### Finding the strain along [010] under uniaxial stress at which Mg2Al3GaO8 (Cm) reaches a target band gap

The task is to tune the strain along [010] under uniaxial stress for Mg2Al3GaO8 (Cm) until its band gap is 3.365 eV, give or take 0.005 eV. Each run is an LDA calculation in SIESTA. The structures used here come from an earlier relaxation with PBEsol. The setting is limited to a fixed set. It can take -2.4, -1.2, 0, +1.2 and +2.4 %, and nothing in between.

At 0 %, the first run gives 3.393 eV.
Too high. With one point the direction is unclear. A second run at -2.4 % gives 3.441 eV.
The linear estimate from the last two runs is about +1.4 %. We take +1.2 %, the closest available setting. The result is 3.364 eV.
That is close enough to 3.365 eV. We stop here.

Below are all the runs from above. They appear in the order in which they were made.

```
strain (%)  band gap (eV)
0                   3.393
-2.4                3.441
1.2                 3.364
```